### The biaxial strain in the (100) plane required for a given density of NaSb (P2_1/c)

The density of NaSb (P2_1/c) depends on the biaxial strain in the (100) plane. The setting at which it reaches 4.08 g/cm³, within 0.01 g/cm³, is located here by calculations with r2SCAN in the unnamed plane-wave code. It should be understood that results can be obtained solely at -2.4, -1.6, -0.8 and 0 %.

The initial run is made at -2.4 %. It gives 4.17 g/cm³.

The value obtained so far is too high. Since stretching a crystal usually lowers its density, the next run is made at -0.8 %, which gives 4.08 g/cm³.

The result is thus close enough to the target, and the search is complete after two runs.